The question here is which of 8 crystals that contain silicon has a minimum optical phonon frequency of 45.17 cm⁻¹, within 8.00 cm⁻¹. We calculate the minimum optical phonon frequency for one candidate at a time with WC in SIESTA 5.4.2.

For each candidate the mean atomic mass is already available:

```
candidate             mean atomic mass (u)
CoSi (P2_13)                          43.5
ZnSiTe3 (R3c)                         95.3
PtSi (P2_13)                         111.6
Zn2Si (antifluorite)                  52.9
NiSi2 (fluorite)                      38.3
SrSi2 (P4_332)                        47.9
Sr2SiO4 (I4/mmm)                      38.2
WSi2 (I4/mmm)                         80.0
```

In earlier results for crystals that contain silicon, the crystals with a lower minimum optical phonon frequency were mostly the ones with a higher mean atomic mass, so we use the mean atomic mass to guide the search.

First up is Sr2SiO4, with a minimum optical phonon frequency of 150.96 cm⁻¹. Too high, so the next candidate should have a higher mean atomic mass. We take WSi2 (80.0 u) and get 258.10 cm⁻¹. The result for WSi2 went the wrong way, so the mean atomic mass alone does not decide it. We continue with the search. To bring the value down, we choose a crystal with a higher mean atomic mass, namely PtSi (111.6 u). The result is 48.43 cm⁻¹. This one is close enough to 45.17 cm⁻¹: PtSi gives 48.43 cm⁻¹. That makes three runs altogether.